Finding a crystal with a set minimum direct gap among crystals of space group P3m1

This search covers 11 crystals of space group P3m1. It looks for a minimum direct gap of 1.8 eV, within 0.1 eV. Each run is an HSEsol calculation in the unnamed code for a single candidate. The geometries come from a prior relaxation with PBE. The following table gives each candidate with its mean atomic mass, known beforehand.

| candidate | mean atomic mass (u) |
|---|---|
| MgZn2O3 | 33.84 |
| Ba3SiSe | 103.81 |
| B2PN | 16.65 |
| Y2AlGaN4 | 41.32 |
| Al3InN4 | 31.47 |
| LiGaInCuO4 | 39.88 |
| Be3Cd3Se5S | 65.93 |
| YScInN3 | 48.45 |
| Zn3Cd3Se5S | 80.02 |
| Ca3SiSe | 45.46 |
| Sr3SiSe | 73.98 |

For crystals of space group P3m1, earlier results link the mean atomic mass to the minimum direct gap. A higher mean atomic mass mostly means a smaller minimum direct gap. Candidates are chosen accordingly.

1. The first calculation is for Y2AlGaN4. The result is 2.5 eV.
2. Too high. The next pick is Sr3SiSe, whose mean atomic mass is higher, at 73.98 u. It gives 1.1 eV.
3. The last two results define a straight line. It reaches the target near a mean atomic mass of 57.65 u. Be3Cd3Se5S is the nearest candidate left, at 65.93 u. It gives 1.8 eV.

The tolerance is met. This crystal is the result of the search.